I looked for the biaxial strain in the (0001) plane at which ZnSiN2 (P3m1) has a band gap of 1.47 eV, allowing 0.02 eV either way, using G0W0@PBE in VASP. The structures were not relaxed in these calculations but had been relaxed with PBE before. Only the settings -1.2, 0, +1.2 and +2.4 % can be run, and no values in between.

I began at 0 %, which gave 1.78 eV.

The result is too high, but a single run cannot indicate the direction. A second run at +1.2 % gave 1.64 eV.

On a straight line through the two latest runs, the target falls at about +2.7 %. The run at +2.4 %, the closest available, gave 1.47 eV.

With this result the target is met within the tolerance, after three runs.